The exercise asked at which share of K replaced by Na the formation energy of KAu2 (P6_3/mmc) reached -0.337 eV/atom, within 0.003 eV/atom. Calculations with PBE in VASP were used to answer it. Runs could be carried out only at 0, 25, 50, 75 and 100 %, so the search was restricted to these settings.

At 25 %, the first calculation gave -0.310 eV/atom. Too high, but one run alone did not reveal which way to move. A run at 50 % followed and gave -0.317 eV/atom. The direction was right, though the step was too small. A run at 100 %, further along, gave -0.357 eV/atom. From the last two runs, a linear estimate put the target at about 75 %. The nearest setting we could use was 75 %. It gave -0.336 eV/atom. The value was within the tolerance of the target, which ended the search.